The question addressed is which strain along [100] under uniaxial stress brings the density of states near the Fermi level of YNb (Cm) to 1.275 states/eV per atom, within 0.006 states/eV per atom. Answers are obtained from PBE calculations carried out in Quantum ESPRESSO 7.5. Calculations are available only at the following settings: -3, -2, -1 and 0 %.

The search begins at 0 %, where the result is 1.343 states/eV per atom. The initial calculation was made at an extreme setting and produced a value above the target. This leaves only settings on one side, and the search proceeds to -1 %, for which the result is 1.310 states/eV per atom. The last two results, joined by a straight line, point to about -2.1 %. Calculation at the nearest available setting, -2 %, returns 1.273 states/eV per atom. This agrees with the target of 1.275 states/eV per atom within the tolerance, and the search ends after three runs.